The aim here is to find, among 10 crystals that contain oxygen, one with a volume per atom of 21.0 Å³ to within 0.3 Å³. Each candidate is calculated in turn using PBEsol in VASP. The mean atomic mass is already known for each candidate and is listed below.

| candidate | mean atomic mass (u) |
|---|---|
| Bi2IBrO2 (Pmn2_1) | 109 |
| Ti2MnCuO6 (R3) | 31 |
| ZrSi3Sn2O12 (P1) | 34 |
| CrW3O12 (P4/mmm) | 50 |
| YZnGaO4 (R3m) | 41 |
| Y2VPO8 (I-4m2) | 32 |
| Tl2TeO3 (C2/m) | 97 |
| BaTi2PbO6 (P4/mmm) | 54 |
| LaTiAgO4 (I4mm) | 51 |
| SrPbO3 (Imma) | 69 |

For crystals that contain oxygen, a higher mean atomic mass has mostly gone along with a larger volume per atom in earlier results. That trend guides which candidate to try.

The first candidate is Y2VPO8, with a volume per atom of 12.5 Å³.

Since the result is below the target, the next candidate should have a higher mean atomic mass. We pick SrPbO3 (69 u), which gives 14.8 Å³.

With the result below the target, we try Bi2IBrO2, whose mean atomic mass of 109 u is higher. Its result is 23.2 Å³.

A linear estimate through the two most recent results gives a mean atomic mass of about 99 u. Of the candidates still available, Tl2TeO3 lies nearest at 97 u, and its result is 20.9 Å³.

This is the crystal we were looking for, so the search stops here.